Using PBEsol in GPAW 26.7.0, candidates among 8 crystals of space group Imm2 that contain phosphorus are calculated one by one until one has a band gap within 0.05 eV of 1.17 eV. All structures come from an earlier relaxation with PBE, a different method. Known in advance is the mean atomic mass of every candidate:

| candidate | mean atomic mass (u) |
|---|---|
| Zn3Ge3P4Cl4 | 48.6 |
| Nb3AsP2 | 69.3 |
| AlGa2P3 | 43.2 |
| Ga3Sb2P | 80.6 |
| GaIn3AsP3 | 72.8 |
| Al4GaAs2P3 | 42.0 |
| Ga4InP5 | 54.9 |
| TaCrP2 | 73.7 |

To choose the next candidate, use the trend seen earlier for crystals of space group Imm2 that contain phosphorus: those with a higher mean atomic mass mostly have a smaller band gap.

1. For Nb3AsP2, the first candidate, the calculation gives 0.00 eV.
2. To bring the value up, Al4GaAs2P3 is taken next, since its mean atomic mass is lower (42.0 u). The result is 1.32 eV.
3. Next comes AlGa2P3, whose mean atomic mass of 43.2 u is nearest to 45.1 u, where a straight line through the last two results reaches the target. It gives 1.55 eV.
4. With AlGa2P3, the result moved away from the target, which the rule of thumb did not predict. Mean atomic mass is not everything, and the search continues. Since the value is too high, the search moves to a higher mean atomic mass. The choice is Ga4InP5 (54.9 u), which gives 1.16 eV.

Here the crystal meets the target of 1.17 eV, and no further candidates need checking.